Which of 14 crystals that contain tantalum has a formation energy of -1.244 eV/atom, within 0.100 eV/atom? The search answers this by calculating one candidate at a time with MACE-MPA-0 in MACE 0.3.16. The following table gives the mean nearest-neighbour distance of each candidate. The values come from earlier calculations.

```
candidate           mean nearest-neighbour distance (Å)
Lu2TaN3O (Immm)                                    2.04
Ta2W2Si7Ge (Pm)                                    2.61
Hf3Ta2 (P3m1)                                      3.04
CsLiTa2O6 (Amm2)                                   2.03
Ti4Ta4CN7 (Amm2)                                   2.13
Ta3Ru3N4 (P4mm)                                    2.12
TaW2Mo (P4/mmm)                                    2.77
TaW2 (Fmmm)                                        2.75
TiTaSe4 (Cmmm)                                     2.53
TaNb5N6 (C2/m)                                     2.21
TaAs (zinc blende)                                 2.52
TaNbAsP (Pmn2_1)                                   2.54
SrTa2O6 (P-31m)                                    2.07
Y2Ta2O9 (C2/m)                                     1.99
```

Among crystals that contain tantalum, a larger mean nearest-neighbour distance mostly goes with a higher formation energy. The search uses this to pick candidates.

The first candidate is TiTaSe4. Its formation energy comes out as -0.803 eV/atom. The value is above the target. The next candidate should have a smaller mean nearest-neighbour distance. TaAs has 2.52 Å, and it gives 0.507 eV/atom. The result for TaAs moved away from the target, against the rule of thumb. So the mean nearest-neighbour distance is not all that counts. The search goes on. With the value above the target, we turned to Lu2TaN3O, whose mean nearest-neighbour distance is smaller at 2.04 Å, giving -1.747 eV/atom. A linear estimate from the last two results gives a mean nearest-neighbour distance of about 2.15 Å. The closest remaining candidate is Ti4Ta4CN7, with 2.13 Å. Its result is -1.314 eV/atom. The tolerance is met. The search ends after four runs.